At which strain along [0001] under uniaxial stress does the band gap of Ga3AlN4 (P3m1) come to 3.476 eV, within 0.007 eV? This is determined here with HSE06@PBE calculations carried out in GPAW. Before these calculations, the structures were relaxed with a different method, PBE. It should be kept in mind that the runs are restricted to the settings -2.25, -1.5, -0.75 and 0 %.

At 0 %, the first run gives a value of 3.402 eV. The search began at one of the two extreme settings, and the value obtained there was too low. This leaves only the settings on a single side as options, and −1.5 % was run next. It gave 3.534 eV. Drawing a straight line through the last two runs places the target near −0.84 %. The closest setting that can be used is −0.75 %, and there the result is 3.478 eV. This result lies close enough to the target, so no further runs are needed.